## Locating the strain along [11-20] under uniaxial stress at which ZnCdTe2 (P3m1) reaches a target band gap

We search for the strain along [11-20] under uniaxial stress at which the band gap of ZnCdTe2 (P3m1) reaches 1.17 eV within 0.01 eV, using GLLB-SC calculations in GPAW. Before computing these values, we optimize the structures with PBE. The available settings are limited to -2.25, -1.5, -0.75 and 0 %.

Our starting point is -2.25 %, with a result of 1.12 eV. Because the first run already sits at the end of the available range and its result is too low, the search continues on the one remaining side with -1.5 %, which yields 1.16 eV. This lies within the tolerance of the target, and the search ends here.